Searching films with (10-10) faces for a target ionisation energy

The task is to identify which of 13 films with (10-10) faces reaches an ionisation energy of 6.6 eV within 0.1 eV. Calculations with HSE06@PBE in GPAW treat one candidate at a time. The structures were taken from an earlier relaxation with PBE. The band gap of the candidates, as obtained in earlier calculations, is summarised in the following table.

```
candidate,crystal structure,film,band gap (eV)
AlGa2In3As3P3(10-10),P31m,18.5 Å,1.3
SiC(10-10),wurtzite,"16.1 Å, H-capped",3.5
CdS(10-10),wurtzite,7.3 Å,2.5
Mg2Zn3SnSe3S3(10-10),P31m,18.1 Å,1.9
Al5GaN6(10-10),P31m,9.4 Å,4.0
Si5PbC6(10-10),P31m,14.4 Å,2.4
MgZn3O4(10-10),–,"11 Å, Mg at the surface",2.8
LiMgP(10-10),P-62m,22.7 Å,1.1
InP(10-10),wurtzite,3.6 Å,2.3
BP(10-10),wurtzite,11.1 Å,1.3
MgZnSe2(10-10),P6_3mc,10.8 Å,2.7
ZnTe(10-10),–,"11 Å, Te at the surface",2.4
CdSe(10-10),wurtzite,15.2 Å,1.7
```

Within films with (10-10) faces, earlier results link a larger band gap to a higher ionisation energy in most cases. The candidates are chosen accordingly. Starting with AlGa2In3As3P3(10-10), the ionisation energy is found to be 5.1 eV. Because the result is too low, MgZn3O4(10-10) is calculated next. Its band gap of 2.8 eV is larger, and it yields 6.6 eV. With this result the search for a crystal matching 6.6 eV is complete.